There are 8 films that contain germanium to choose from, and the aim is a density of states near the Fermi level of 0.49 states/eV per atom, within 0.01 states/eV per atom. Each candidate's density of states near the Fermi level is computed separately at the RPBE level in SIESTA 5.4.2.

From earlier work, the mean nearest-neighbour distance is available for each of the candidates, and is collected in the following table.

| candidate | crystal structure | film | mean nearest-neighbour distance (Å) |
|---|---|---|---|
| ZrNiGe2(100) | Pmn2_1 | 3.9 Å | 2.54 |
| MnAl2FeGe2(100) | – | 8 Å, Fe at the surface | 2.49 |
| HfMnAl2Ge2(100) | – | 8 Å, Hf at the surface | 2.49 |
| CoNi3Si3Ge(100) | – | 8 Å, Ge at the surface | 2.31 |
| Ni2Pd2Si3Ge(010) | – | 11 Å, Ge at the surface | 2.39 |
| MnCrAl2Ge2(100) | – | 8 Å, Cr at the surface | 2.50 |
| MnAlGe(100) | – | 8 Å, Mn at the surface | 2.50 |
| Li5Ga6Ru5Ge4(110) | – | 11 Å, Ge at the surface | 2.60 |

In earlier results for films that contain germanium, the mean nearest-neighbour distances and densities of states near the Fermi level have mostly risen together, a larger mean nearest-neighbour distance usually meaning a higher density of states near the Fermi level. The selection follows this pattern.

1. For ZrNiGe2(100), the first crystal calculated, the density of states near the Fermi level is 0.59 states/eV per atom.
2. As the result exceeds the target, the next candidate should have a smaller mean nearest-neighbour distance. Ni2Pd2Si3Ge(010), with 2.39 Å, yields 0.48 states/eV per atom.

The target of 0.49 states/eV per atom is matched to within the tolerance, and the search among the crystals stops here.